### Looking through crystals that contain aluminium for a given formation energy

Our task is to find, among 9 crystals that contain aluminium, a crystal with a formation energy of -0.51 eV/atom, within 0.06 eV/atom. Each candidate gets its own PBE calculation in Quantum ESPRESSO 7.5.

We know the volume per atom of every candidate from earlier calculations. The table shows them.

| candidate | volume per atom (Å³) |
|---|---|
| KSrAl7Ge (P4mm) | 22.495 |
| LiAlF4 (R-3m) | 9.929 |
| AlMo6Ge (Pm-3) | 15.259 |
| AlCu3Pt (R3m) | 13.437 |
| YSc3AlN5 (R3m) | 11.509 |
| TiAlCo2 (P4/mmm) | 12.514 |
| Ti8VAlC3N3 (P3m1) | 11.611 |
| Ti2AlCu (P3m1) | 15.661 |
| SrCaAl4Si4 (P2/m) | 21.985 |

If we look at earlier results for crystals that contain aluminium, a larger volume per atom mostly comes with a higher formation energy. We choose the next candidate with that in mind. We try Ti2AlCu first and find -0.10 eV/atom. Too high. We move to a smaller volume per atom and take AlCu3Pt, whose volume per atom is 13.437 Å³. It gives -0.11 eV/atom. The result is above the target, so we go for a smaller volume per atom. With Ti8VAlC3N3, at 11.611 Å³, we get -1.07 eV/atom. Fitting a straight line to the last two results, we land at a volume per atom of roughly 12.676 Å³. Among those left, TiAlCo2 is closest with 12.514 Å³, and it gives -0.53 eV/atom. So this is the crystal we are looking for, and we stop after four runs.